For MnCo (CsCl type), I look for the thickness of a film with (110) faces that brings the surface energy to 2.496 J/m², with a tolerance of 0.006 J/m². Each run is a PET-OMat-S calculation in UPET. The settings at which I am able to carry out runs are 4, 6, 7.9 and 9.9 Å.

At 9.9 Å the calculation gives 2.387 J/m². My first run used a setting at the end of the range, and its value came out too low. Only settings on one side remain, so I try 6 Å next, which gives 2.424 J/m².

I am moving the right way but have not arrived yet. The next run, at 4 Å, gives 2.498 J/m². The result is close enough to the target, so I end the search after three runs.

I collect every run described above in the following table, in the order in which they were made.

| thickness (Å) | surface energy (J/m²) |
|---|---|
| 9.9 | 2.387 |
| 6 | 2.424 |
| 4 | 2.498 |